The mean nearest-neighbour distance of Zr2InB (P6_3/mmc) is to be brought to 2.535 Å, within 0.001 Å, by choosing the shear strain between [11-20] and [1-100]. Each run is an LDA calculation in SIESTA. The available settings are 0, +1.5, +3 and +4.5 %. Runs cannot be performed anywhere else.

At 0 % the result is 2.548 Å. The first run, at the outermost setting, gave a value that is too high. With that, the search can only move in one direction. Next comes +3 %, with a result of 2.539 Å. A linear estimate from the last two runs puts the target near +4.3 %. We take the closest setting, +4.5 %, and obtain 2.535 Å. That lies within the tolerance, and the search is complete after three runs.